We search 9 crystals that contain niobium for a crystal whose band gap is 2.45 eV to within 0.20 eV. Each candidate is calculated separately with G0W0@PBE, using VASP 6.6.1. The atomic positions and cell shapes had already been relaxed with PBEsol, not with the method used for these calculations.

Each candidate is listed with its mean atomic mass, which is known beforehand.

| candidate | structure | mean atomic mass (u) |
|---|---|---|
| NbBiO4 | Cmmm | 61.0 |
| NbAlO4 | C2/m | 30.6 |
| NaNbS2 | P6_3/mmc | 45.0 |
| NbAlO4 | P2_1/c | 30.6 |
| ScNbO4 | P2_1 | 33.6 |
| LiNbF6 | R-3 | 26.7 |
| Y2TaNbO8 | P1 | 48.3 |
| NbFeBi | half-Heusler | 119.2 |
| Rb2TaNbO6 | Fm-3m | 54.1 |

We can use a trend from earlier results for crystals that contain niobium: those with a higher mean atomic mass mostly show a smaller band gap.

Y2TaNbO8 is the first candidate. Its result is 4.16 eV. Since the result is above the target, the next candidate should have a higher mean atomic mass. We choose NbBiO4 (61.0 u), which gives 2.06 eV. We next take Rb2TaNbO6, whose mean atomic mass of 54.1 u is closest to the linear estimate of 58.6 u from the last two results. It gives 2.59 eV. With this result inside the tolerance, the search stops here, after three runs.